**Matching a wanted longitudinal speed of sound within a set of crystals that contain molybdenum**

Among 10 crystals that contain molybdenum, we look for one with a longitudinal speed of sound of 5.38 km/s, to within 0.08 km/s. Calculations use PET-OMat-S in UPET 0.3.1, one candidate per run.

Earlier calculations give the following values of mean nearest-neighbour distance for the candidates:

```
candidate   structure  mean nearest-neighbour distance (Å)
Ir2WMoO8          P-1                                 2.01
NiMoGe4          R-3m                                 2.50
HfMoN2           Imm2                                 2.22
TiTaAlMo        F-43m                                 2.78
Ta2Mo3           R-3m                                 2.75
CrMoC2S2         P2/m                                 2.06
Pt4Mo            I4/m                                 2.75
NiMo2          I4/mmm                                 2.66
AlMo3           Pm-3n                                 2.55
Ru3Mo      Cu3Au type                                 2.72
```

The choice is guided by earlier results for crystals that contain molybdenum, where a larger mean nearest-neighbour distance mostly went along with a lower longitudinal speed of sound.

The first candidate is TiTaAlMo, with a longitudinal speed of sound of 4.97 km/s.

Because the result is too low, NiMo2 is calculated next. Its mean nearest-neighbour distance of 2.66 Å is smaller, and it yields 5.39 km/s.

That matches the target within the tolerance. This crystal is the one we were looking for.